Finding the biaxial strain in the (0001) plane that gives AlGaInN3 (P3m1) a target band gap

The task is to find the biaxial strain in the (0001) plane at which the band gap of AlGaInN3 (P3m1) reaches 0.67 eV, within 0.01 eV. Each run is a PBE calculation in GPAW. The set of permitted settings is limited to -1.5, -0.75, 0, +0.75 and +1.5 %.

The first run, at +1.5 %, gives 0.73 eV.

With the first run at an end of the range and its value too high, only one direction is left to explore. The workflow continues with 0 %: 0.70 eV.

The linear estimate from the last two runs is about -1.50 %. The run at -1.5 %, the closest available setting, gives 0.63 eV.

From the last two runs, a linear estimate places the target at about -0.64 %. At -0.75 %, the nearest setting available, the result is 0.67 eV.

The result matches the target 0.67 eV within the tolerance, so no further runs are needed.